The question is at which thickness of a film with (11-20) faces the minimum direct gap of Al2SbP (R3m) reaches 0.946 eV, within 0.050 eV. I answered it with PBE calculations in GPAW. The choice is limited to 4.1, 8.3, 12.4 and 16.6 Å, so any answer has to be one of those.

The first run, at 8.3 Å, gives 1.256 eV. Too high, but a single run doesn't show the trend. A second run at 12.4 Å gives 1.105 eV.

Moving on in the same direction, to 16.6 Å, gives 0.969 eV. That is within the tolerance, so the search stops here.